Using MACE at the MACE-MPA-0 level, I search for the pressure that brings the density of GaIn5Sb6 (C2/m) to 7.096 g/cm³, with a tolerance of 0.010 g/cm³. For this question I was limited to 0, 0.5, 1 and 2 GPa.

At 1 GPa, the first calculation yields 6.973 g/cm³. At this point my result was too low. It is known that pressure raises the density, so the next setting I chose was 2 GPa, and it yielded 7.101 g/cm³. The result agrees with 7.096 g/cm³ within the tolerance, which concluded the search. In total I made two runs.